## Candidates among crystals of space group Amm2 for a specified Young's modulus

Question: which of 10 crystals of space group Amm2 reaches a Young's modulus of 159.3 GPa, within 8.0 GPa? I compute candidates one by one using PBEsol in VASP. I start from the mean nearest-neighbour distances of the candidates, which earlier calculations provide:

| candidate | mean nearest-neighbour distance (Å) |
|---|---|
| NaTa2AgO6 | 2.1338 |
| CaZr2PbO6 | 2.1163 |
| AlB3P4 | 2.0210 |
| AlAgTe2 | 2.6435 |
| Mg2Cd2SeS3 | 2.4849 |
| AlB3As4 | 2.1280 |
| ZnCd2HgS4 | 2.4296 |
| Mg4GaInAg2S8 | 2.3993 |
| AlB3N4 | 1.6001 |
| Si7C | 2.1381 |

Earlier results for crystals of space group Amm2 show that those with a larger mean nearest-neighbour distance mostly have a lower Young's modulus. I use this to guide the choice.

I start with AlAgTe2, which gives 34.3 GPa. That is too low, so I turn to a crystal with a smaller mean nearest-neighbour distance: Mg4GaInAg2S8, at 2.3993 Å. It gives 49.3 GPa. Since the value falls short, I move to a smaller mean nearest-neighbour distance and choose Si7C (2.1381 Å). The result is 155.0 GPa. This crystal fits the requirement. Search complete.